Finding the strain along [001] under uniaxial stress that gives GaN (zinc blende) a target band gap

We look for the strain along [001] under uniaxial stress that brings the band gap of GaN (zinc blende) to 1.35 eV, with a tolerance of 0.01 eV. Each run uses PBE in CP2K. Only the settings 0, +0.75, +1.5 and +2.25 % are available for runs.

Run one uses 0 % and returns 1.45 eV.

The first value is too high, and the setting behind it already lies at the edge of the range. The remaining candidates all lie on one side, and +0.75 % comes next. It yields 1.41 eV.

The last step went the right way but not far enough, so the next run goes further, to +2.25 %. It gives 1.35 eV.

The value is within the tolerance, and the search ends after three runs.